Among 10 crystals of the WC type, one with a c-axis thermal expansion coefficient at 300 K of 8.6 ×10⁻⁶/K (tolerance 0.3 ×10⁻⁶/K) is sought. Each candidate is calculated separately, PBEsol in Quantum ESPRESSO 7.5. From earlier calculations, the shear modulus of each candidate is known:

```
candidate	shear modulus (GPa)
YTe	38
CdPt	52
TiSe	91
TaN	258
VN	282
TiS	112
IrRu	184
NbN	228
NbC	106
AlAg	36
```

The choice of candidates follows a trend seen earlier for crystals of the WC type. Those with a higher shear modulus mostly have a smaller c-axis thermal expansion coefficient at 300 K. Starting with AlAg: 12.0 ×10⁻⁶/K. The result is too high. Moving to a higher shear modulus, TiS at 112 GPa gives 6.8 ×10⁻⁶/K. A straight line through the last two results puts the target at a shear modulus of about 86 GPa. Nearest remaining: TiSe (91 GPa), which gives 8.4 ×10⁻⁶/K. This crystal matches the target within the tolerance, which ends the search after three runs.